# Finding the strain along [0001] under uniaxial stress that gives Ga2PN (P3m1) a chosen maximum zone-centre phonon frequency without LO shift

For Ga2PN (P3m1), the task is to locate the strain along [0001] under uniaxial stress that gives a maximum zone-centre phonon frequency without LO shift of 552.51 cm⁻¹, with a tolerance of 2.00 cm⁻¹. The runs are done with PBEsol in the unnamed code. It is worth keeping in mind that the runs are limited to a fixed set of settings, namely -1.2, 0, +1.2 and +2.4 %.

A first calculation at 0 % yields 564.15 cm⁻¹. That is too high, and a single run does not show which way to move, so a second run follows at -1.2 %. It gives 574.56 cm⁻¹. A straight line through the last two runs reaches the target at about +1.3 %. The nearest setting available is +1.2 %, which gives 553.17 cm⁻¹. With this value inside the tolerance, the search is complete after three runs.

The runs described above are listed in the next table in the order in which they were made.

| strain (%) | max. phonon at Γ, no LO shift (cm⁻¹) |
|---|---|
| 0 | 564.15 |
| -1.2 | 574.56 |
| 1.2 | 553.17 |